At which biaxial strain in the (001) plane does Ni3Sn4 (C2/m) attain a density of 8.81 g/cm³ (tolerance 0.01 g/cm³)? This is addressed with PET-OMAD-S calculations performed in UPET. Calculations are available only at the following settings: -0.5, 0, +0.5 and +1 %.

An initial run at 0 % gives 8.85 g/cm³. The current value is too high. Since stretching a crystal usually lowers its density, the next run uses +0.5 % and gives 8.81 g/cm³. The target of 8.81 g/cm³ is thus reached within tolerance after two runs.